The aim is to identify one of 15 crystals of space group P2/m with a volume per atom of 9.3 Å³, accurate to 0.7 Å³, and PET-OMAD-S calculations in UPET are carried out candidate by candidate.

The mean atomic mass of every candidate is already known and is listed in the following table.

| candidate | mean atomic mass (u) |
|---|---|
| TiTa5Ru6 | 129.9 |
| Ti8Al4CN3 | 34.1 |
| SnPbPBr | 109.2 |
| Cd8Se5S3 | 86.9 |
| AlAgB4C4 | 22.6 |
| NbVMo2O8 | 38.6 |
| In4Cu3Au | 105.9 |
| HfSi3O8 | 32.6 |
| YIn5N6 | 62.3 |
| Ta6CN5 | 97.3 |
| ZrW2MoN4 | 76.4 |
| TaNbO5 | 50.6 |
| BaSrBrN | 79.7 |
| MgSnPb4S6 | 97.0 |
| V2PNO | 32.6 |

For crystals of space group P2/m, earlier results show that the mean atomic mass and the volume per atom mostly rise together, with a higher mean atomic mass usually coinciding with a larger volume per atom, and the search made use of this. The search starts with MgSnPb4S6, for which the calculation gives 24.0 Å³. Too high a result leads next to AlAgB4C4, whose mean atomic mass of 22.6 u is lower, and the calculation gives 9.4 Å³. This crystal is therefore the one that was sought, and the search ended there.